In this part we want to find the pressure at which the maximum zone-centre phonon frequency without LO shift of BN (zinc blende) reaches 1102 cm⁻¹, within 3 cm⁻¹. To answer this we ran calculations with PBEsol in Quantum ESPRESSO 7.5. The calculations could be done at 0, 4, 8 and 16 GPa only.

The first run, at 4 GPa, gives 1062 cm⁻¹. This is too low, and one run cannot tell us which way to go, so we tried 16 GPa next. It gives 1100 cm⁻¹. That is within the tolerance, so the search stops here.